### Finding the pressure that gives K2ReCl2F4 (P4/mmm) a chosen volume per atom

The question here is at which pressure the volume per atom of K2ReCl2F4 (P4/mmm) reaches 22.5 Å³, to within 0.2 Å³. We answer it with PBE calculations in VASP. Keep in mind that the search is limited to the settings 0, 1.5, 3, 4.5 and 6 GPa, because runs can only be carried out at these.

A first run at 6 GPa returns 17.6 Å³. The result so far is too low. Since pressure lowers the volume per atom, the next setting should lie on the side that corrects this, so we ran 4.5 GPa, which gave 18.3 Å³. That was a step the right way, yet too small. The next run is further on, at 3 GPa, and it yields 19.2 Å³.

We moved in the right direction but stopped short of the target. Going on to 1.5 GPa gives 20.3 Å³. Drawing a straight line through the last two results, we expect the target near −1.5 GPa. We take the closest setting we can, 0 GPa, and get 22.4 Å³. This result meets the target within the tolerance, so we stopped the search at this point.